Finding the strain along [001] under uniaxial stress that gives GaAlP2 (P-4m2) the wanted volume per atom

To find the strain along [001] under uniaxial stress that brings the volume per atom of GaAlP2 (P-4m2) to 20.37 Å³, within a tolerance of 0.01 Å³, a sequence of PET-MAD-S 1.6 calculations was run with UPET. In practice this question can only be addressed at -0.75, 0, +0.75 and +1.5 %, since these are the only settings at which runs are possible.

At 0 %, the initial calculation yields 20.39 Å³.

The result so far was too high, and since stretching a crystal usually gives it more volume, the next run used −0.75 %, which gave 20.34 Å³.

The search ended without a suitable setting. The target of 20.37 Å³ lies between the results for −0.75 % and 0 %, which are neighbours among the available settings, but neither falls within the tolerance. The closer of the two is 0 %, with 20.39 Å³, and a straight line between the two results reaches the target at about −0.30 %.